Biaxial strain in the (0001) plane as a control on the band gap of Mg4Zn3O7 (R3m)

Using mBJ in VASP, we look for the biaxial strain in the (0001) plane that brings the band gap of Mg4Zn3O7 (R3m) to 4.23 eV, within 0.01 eV. The structures come from an earlier relaxation with PBEsol. We restrict the search to -0.5, 0, +0.5 and +1 %, since these are the only settings at which a run is possible.

Our first setting is +1 %. It gives 4.14 eV.

Our first choice is the setting at one end of the range, and the result is too low. Only one side is left to search. We continue with +0.5 %, which gives 4.17 eV.

A linear estimate from the last two runs points to about -0.50 %. We run at -0.5 %, the closest setting we have, and get 4.23 eV.

This result meets the target within the tolerance, and the search ends.

For reference, the table sets out all the runs so far, from first to last.

```
strain (%)  band gap (eV)
1                    4.14
0.5                  4.17
-0.5                 4.23
```